**Finding the pressure at which Si5Ge (Imm2) reaches a target density**

The question: at which pressure does the density of Si5Ge (Imm2) reach 2.997 g/cm³, within 0.010 g/cm³? We answer it with Tersoff calculations in LAMMPS. The available settings are 0, 2, 4, 6 and 8 GPa. No other values can be run.

The search begins at 0 GPa, where the value is 2.885 g/cm³.

The current result is too low. We know that pressure raises the density. So we move to 4 GPa. The result there is 3.001 g/cm³.

The result lies within the tolerance, so the search is over.

For exactly 2.997 g/cm³, interpolation gives a setting of about 3.86 GPa.